Which of 10 crystals that contain antimony has an effective hole mass of 0.689 mₑ, within a tolerance of 0.100 mₑ? To answer this, the effective hole mass is computed for each candidate in turn with AM05 in SIESTA 5.4.2. The minimum direct gaps of the candidates are known from previous calculations and are given below.

```
candidate   structure  minimum direct gap (eV)
AlSb         wurtzite                     1.06
Li3Hg2SbO6       C2/m                     1.02
AlGa3SbAs3         Cm                     0.35
Li2TaSbO6         R-3                     3.08
InSbSe2          P3m1                     0.72
PbSb2O6         P-31m                     2.24
Li3SbS4         I-43m                     1.48
Li2NbSbO6        Amm2                     1.27
GaBSbP           P3m1                     0.95
Li2BiSbO6          R3                     1.48
```

Prior results for crystals that contain antimony suggest that the effective hole mass is mostly larger where the minimum direct gap is larger, and the search makes use of this relation.

The search begins with AlGa3SbAs3, for which the calculation gives 0.076 mₑ.

As the result is too low, InSbSe2 is chosen next, its minimum direct gap of 0.72 eV being larger. It produces 0.388 mₑ.

A linear estimate based on the last two calculations gives a minimum direct gap of approximately 1.08 eV. The search continues with AlSb, whose minimum direct gap of 1.06 eV is the nearest available, and obtains 0.209 mₑ.

The calculation for AlSb departs from the target rather than approaching it. This indicates that other factors besides the minimum direct gap play a part. The search goes on. As the result is too low, Li3SbS4 is chosen next, its minimum direct gap of 1.48 eV being larger. It produces 0.693 mₑ.

This crystal thus satisfies the condition of the search, which ends here.